**Finding the pressure that gives KLaHfTiO6 (F-43m) the wanted change in volume per atom**

I looked for the pressure that brings the change in volume per atom of KLaHfTiO6 (F-43m) to −1.718 %, within 0.200 %, using SevenNet-l3i5 in SevenNet. We can only run at 3, 6, 9 and 12 GPa, which means the closest match among those is the best we can report.

Starting at 9 GPa, the result is −4.671 %. Too low. With only one point it isn't clear which way to move, so I tried 3 GPa next and got −1.689 %. That's within the tolerance, so the search is done. Interpolated between the runs, the setting for exactly −1.718 % is about 3.06 GPa.